At which strain along [100] under uniaxial stress does the volume per atom of SnSiO4 (P2_1) reach 17.398 Å³? A deviation of 0.008 Å³ is allowed. The runs use PBEsol in CP2K 2026.2. The settings at which a calculation may be performed are restricted to -2.25, -1.5, -0.75 and 0 %.

The search begins at 0 %. There the value is 17.489 Å³. So far the result was too high. It is known that stretching a crystal usually gives it more volume. That pointed to −0.75 % as the next setting. The run gave 17.472 Å³. The result came closer to the target. The next run moves further, to −1.5 %. It yields 17.399 Å³. The target is 17.398 Å³, and this is within the tolerance. We stop here.